This example searches 13 crystals of space group P4/mmm that contain rhodium for a formation energy of -0.47 eV/atom, within 0.04 eV/atom. Using VASP 6.6.1 with r2SCAN, we calculate the candidates one by one.

We begin with what is already known. Earlier calculations provide the mean nearest-neighbour distance for every candidate, and these values are collected here.

| candidate | mean nearest-neighbour distance (Å) |
|---|---|
| TaNbRh6 | 2.736 |
| TaRh | 2.786 |
| NbRh | 2.787 |
| PtRhW6 | 2.795 |
| Nb6PtRh | 2.742 |
| Al2CoRh | 2.496 |
| Al2CuRh | 2.571 |
| Al3Ni2Rh | 2.503 |
| In2Rh | 2.747 |
| Al4CoPtRh2 | 2.544 |
| PtRhMo6 | 2.778 |
| Al2PtRh | 2.611 |
| Al2RhIr | 2.587 |

The choice is guided by earlier results for crystals of space group P4/mmm that contain rhodium. In these, a larger mean nearest-neighbour distance mostly comes with a higher formation energy.

For the first candidate, Al2CoRh, the formation energy is -0.87 eV/atom.

Below the target: a larger mean nearest-neighbour distance is needed, and Al2PtRh, at 2.611 Å, gives -1.08 eV/atom.

Contrary to the rule of thumb, Al2PtRh takes us further from the target. This shows that the mean nearest-neighbour distance is not the only thing that matters, and we go on. As the value falls short of the target, a crystal with a larger mean nearest-neighbour distance is chosen next. This is NbRh, at 2.787 Å, and the result is -0.46 eV/atom.

With this result the search ends: this crystal is the one that was looked for.